Screening films that contain platinum for a target surface energy

Using MEAM in LAMMPS, we calculate the surface energy of one candidate after another from 12 films that contain platinum until one comes within 0.050 J/m² of 2.267 J/m².

Previous calculations provide the mean nearest-neighbour distance of each candidate, and the table below gathers them together.

| candidate | crystal structure | film | mean nearest-neighbour distance (Å) |
|---|---|---|---|
| Cu4Pt(001) | Immm | 19.7 Å | 2.54 |
| Ni4Pt3(100) | C2/m | 10.7 Å | 2.54 |
| V8Pt(101) | I4/mmm | 5.7 Å | 2.53 |
| PtMo(100) | Pmma | 9.0 Å | 2.68 |
| Ni3Pt(001) | C2/c | 5.5 Å | 2.50 |
| CoPt(001) | P2/m | 12.9 Å | 2.60 |
| NiPt(110) | P4/mmm | 9.5 Å | 2.59 |
| Cu2Pt(100) | I4/mmm | 4.1 Å | 2.46 |
| TiPt(100) | Pmma | 11.6 Å | 2.77 |
| Ni5Pt(100) | Cmmm | 5.4 Å | 2.49 |
| Cu6Pt(100) | C2/m | 12.9 Å | 2.51 |
| VPt2(001) | Immm | 12.6 Å | 2.69 |

The choice is guided by earlier results for films that contain platinum, in which those with a larger mean nearest-neighbour distance mostly have a higher surface energy as well.

We start with Ni5Pt(100). Its surface energy is 1.939 J/m². The result is below the target. We therefore move to a larger mean nearest-neighbour distance and take Cu4Pt(001) (2.54 Å), which gives 1.370 J/m². With Cu4Pt(001) the value moved in the wrong direction, which shows that mean nearest-neighbour distance does not decide everything. The search continues. As the result lies below the target, the next choice is VPt2(001), with a larger mean nearest-neighbour distance of 2.69 Å. It gives 2.908 J/m². Assuming a straight line through the last two results gives an estimated mean nearest-neighbour distance of 2.63 Å. Of the candidates still open, CoPt(001), with 2.60 Å, is closest. It gives 1.968 J/m². That is too low, so the next candidate is a crystal with a larger mean nearest-neighbour distance: PtMo(100), whose mean nearest-neighbour distance is 2.68 Å. It gives 2.286 J/m². This is the crystal that was sought, so the search stops after five runs.